To find the biaxial strain in the (0001) plane that gives C (R-3m) a maximum zone-centre phonon frequency without LO shift of 1505 cm⁻¹ (within 10 cm⁻¹), I ran SIESTA with LDA at several settings. We can only run it at -2, -1, 0, +1 and +2 %.

At 0 %, the result was 1626 cm⁻¹.

The value was too high. With one point I didn't know the direction, so I tried +2 %. That gave 1507 cm⁻¹. This lies within the tolerance of the target. The search took two runs.